## Search among crystals that contain indium for a prescribed band gap

Among 12 crystals that contain indium, one with a band gap of 1.86 eV, within 0.10 eV, is sought. The band gap is calculated for one candidate at a time at the HSE06 level with the unnamed code. Structural relaxation was performed separately, using PBE, before the properties were computed.

The candidates are listed below together with their known mean atomic masses.

```
candidate	structure	mean atomic mass (u)
In4SbAsP2	R3m	89.74
YSc2Al2InN6	P1	35.97
AgInTe2	I-42d	119.47
GaIn4Bi3As2	I-4m2	130.58
YIn3N4	Cmmm	61.17
In3O4	Fd-3m	58.35
In2GeTe2S2	I-4m2	88.80
ScAlIn2N4	Pmm2	44.70
ScInN2	P4/mmm	46.95
KInP2S7	C2	40.03
YAlIn2N4	Pmm2	50.19
Sc8Al2GaInN12	P-1	31.93
```

Earlier results for crystals that contain indium show that a higher mean atomic mass mostly goes with a smaller band gap, and this trend is used to guide the choice of candidates. For KInP2S7, chosen as the starting candidate, the band gap is found to be 3.01 eV. The result lies above the target, and the next candidate is therefore YIn3N4, whose mean atomic mass is higher at 61.17 u. A value of 0.55 eV is obtained. A straight line through the last two results places the target at a mean atomic mass of about 49.91 u. Of the remaining candidates, YAlIn2N4 (50.19 u) lies closest and gives 1.14 eV. As the result is too low, ScAlIn2N4 is calculated next, its mean atomic mass of 44.70 u being lower. It yields 1.92 eV. This crystal is therefore the one sought, and the search was ended after four runs.